Target: a volume per atom of 13.55 Å³ ± 0.02 Å³ for Y6ScGaN8 (C2/m). Parameter varied: strain along [010] under uniaxial stress. Method: PET-OMat-S+D3(BJ), UPET 0.3.1. The available settings are limited to -3, -1.5, 0, +1.5 and +3 %, and each run uses one of these.

Starting at +1.5 %, the calculation yields 13.52 Å³. At this stage the result is too low, and stretching a crystal usually gives it more volume. Setting +3 % is therefore run next. It gives 13.61 Å³. The target of 13.55 Å³ falls between the results for +1.5 % and +3 %, which are neighbouring settings, and no available setting lies between them. Both results miss the tolerance. The better of the two is +1.5 %, with 13.52 Å³, and a straight-line estimate puts the target at about +2.0 %.